This search covers 11 crystals that contain tin. The target is a mean nearest-neighbour distance of 2.25 Å, within 0.02 Å. SevenNet-l3i5+D3(BJ) calculations in SevenNet 0.13.0 are run for one candidate at a time. The following table gives the mean atomic mass of all candidates. These values were available before the search.

| candidate | mean atomic mass (u) |
|---|---|
| Ca2SnPbF8 (P4mm) | 47 |
| Ba2TiSnO6 (Fm-3m) | 54 |
| Ba3HfSn2O9 (P-3m1) | 65 |
| ZrSnPb2O6 (Pmm2) | 72 |
| ZrSn3Se8 (P-3m1) | 90 |
| SrCaSn2O6 (P4/mmm) | 46 |
| NbRhSn (half-Heusler) | 105 |
| Sn2Bi2O7 (Fd-3m) | 70 |
| SrY2SnO6 (R32) | 48 |
| SnO2 (CdI2 type) | 50 |
| SnTe2 (I-42d) | 125 |

Within crystals that contain tin, the mean atomic masses and mean nearest-neighbour distances from earlier results mostly rise together. A higher mean atomic mass thus points to a larger mean nearest-neighbour distance. This guides which candidate is tried next.

The first candidate is SrCaSn2O6. Its mean nearest-neighbour distance comes out as 2.20 Å.

Too low, so we move to a higher mean atomic mass. The candidate is SnO2, at 50 u. The calculation yields 2.12 Å.

The result for SnO2 moved away from the target, against the rule of thumb. So mean atomic mass is not all that counts. Since the result is too low, the next candidate has a higher mean atomic mass: Ba3HfSn2O9, at 65 u, giving 2.25 Å.

This is the crystal that was looked for. No further candidates need to be checked.